# Screening the density of states near the Fermi level of crystals that contain niobium

The question is which of 12 crystals that contain niobium has a density of states near the Fermi level of 0.43 states/eV per atom, within 0.03 states/eV per atom. The density of states near the Fermi level is calculated with HISS in the unnamed plane-wave code, one candidate at a time. All structures were first relaxed with r2SCAN and then used for these calculations.

The mean atomic mass of each candidate is already known and listed below.

| candidate | mean atomic mass (u) |
|---|---|
| Ta3Nb2 (I4/mmm) | 145.7 |
| Ta2Nb2VN5 (P-6m2) | 66.9 |
| MgNbPt2 (P4/mmm) | 126.8 |
| Nb4MoCN4 (P3m1) | 53.6 |
| Ti3Nb3Si4 (Amm2) | 53.5 |
| NbIr (P4/mmm) | 142.6 |
| TaNb4Mo5 (P4/mmm) | 103.2 |
| HfNbSi (Ima2) | 99.8 |
| NbAl5Ni2 (I4/mmm) | 43.2 |
| Ta2NbWSi4 (Pmm2) | 93.9 |
| Nb2Ni (I4/mcm) | 81.5 |
| Nb8Au (I4/mmm) | 104.5 |

Among crystals that contain niobium, a higher mean atomic mass mostly goes with a higher density of states near the Fermi level, according to earlier results. The search uses this trend to pick the next candidate.

1. For Ta2NbWSi4, the first candidate, the result is 0.32 states/eV per atom.
2. This is too low, so a crystal with a higher mean atomic mass is next: Nb8Au, with 104.5 u. It gives 0.68 states/eV per atom.
3. The last two results, taken along a straight line, suggest a mean atomic mass of roughly 97.1 u. Among the candidates left, HfNbSi with 99.8 u is the closest match and gives 0.45 states/eV per atom.

The search therefore ends here, with this crystal as the one sought.